**Finding the share of Zr replaced by Hf that gives ZrN (rock salt) a target transverse speed of sound**

This page tracks a search for the share of Zr replaced by Hf that brings the transverse speed of sound of ZrN (rock salt) to 3.435 km/s within 0.060 km/s, with each run done in VASP 6.6.1 at the PBEsol level. The settings open to us are 0, 25, 50, 75 and 100 %, and no runs are possible in between.

Starting from 0 %, the result is 4.638 km/s.

Since the extreme setting we began with gave a value that was too high, the search could only proceed in one direction. Running 50 % next gave 3.921 km/s.

Fitting a straight line through the two most recent results gives about 84 %, and the nearest setting, 75 %, yields 3.674 km/s.

A straight line through the last two runs reaches the target at about 99 %. The nearest available setting is 100 %, and it gives 3.469 km/s.

With that, the result sits within the tolerance of the target, and the search closes after four runs.

Here is the full list of runs from this page, kept in the order we ran them.

```
share replaced (%)  transverse speed of sound (km/s)
0                                              4.638
50                                             3.921
75                                             3.674
100                                            3.469
```